To find the biaxial strain in the (100) plane that gives ZrHfNi8As4 (Cmmm) a density of 9.221 g/cm³ (within 0.020 g/cm³), I ran VASP with r2SCAN at several settings. Keep in mind that the settings are limited to -2, -1, 0, +1 and +2 %.

The starting point was 0 %, which gave 9.419 g/cm³.

The value so far is too high. We know that stretching a crystal usually lowers its density. So I tried +1 % next. It gives 9.322 g/cm³.

From the last two runs, a linear estimate gives roughly +2.0 %. So I ran +2 %, the nearest setting. That gave 9.222 g/cm³.

This lies within the tolerance of the target. The search took three runs.